We ask at which pressure the density of YS (rock salt) reaches 4.935 g/cm³, within 0.010 g/cm³, and answer with PBEsol calculations in VASP. Runs are available at 0, 1.5, 3, 4.5 and 6 GPa and at no other setting, so the answer must be one of these.

Our first setting is 3 GPa. It gives 5.079 g/cm³. The value so far is too high. Since pressure raises the density, we move to 1.5 GPa, which gives 5.012 g/cm³. A linear estimate from the last two runs points to about −0.2 GPa. We run at 0 GPa, the closest setting we have, and get 4.942 g/cm³. We are now within the tolerance, so no further run is needed. The search takes three runs in total.